Screening of single layers for a chosen minimum direct gap

I wanted to find which of 10 single layers has a minimum direct gap of 2.41 eV, within 0.05 eV, calculating the minimum direct gap for one candidate at a time with r2SCAN+D4 in VASP 6.6.1.

The mean nearest-neighbour distance of each candidate is known from earlier calculations and is listed below.

\begin{tabular}{lr}
\hline
candidate & mean nearest-neighbour distance (Å) \\
\hline
GaInS2 & 2.430 \\
AlSe & 2.448 \\
GaInTe2 & 2.685 \\
BiTeI & 3.119 \\
InS & 2.522 \\
Tl2O & 2.535 \\
Bi2Sb2Te3Se3 & 2.897 \\
Bi2S3 & 2.774 \\
SiS2 & 2.302 \\
GaInSe2 & 2.557 \\
\hline
\end{tabular}

Earlier results for single layers show that those with a larger mean nearest-neighbour distance mostly have a smaller minimum direct gap. I use this to guide the choice.

I started with AlSe and obtained 3.03 eV. To bring the value down, I picked GaInTe2, with a larger mean nearest-neighbour distance (2.685 Å), and got 1.77 eV. Linear estimate: mean nearest-neighbour distance of about 2.565 Å. Nearest remaining candidate: GaInSe2, 2.557 Å. Result: 2.08 eV. To bring the value up, I picked InS, with a smaller mean nearest-neighbour distance (2.522 Å), and got 2.38 eV. With this result inside the tolerance, I have found the crystal, after four runs.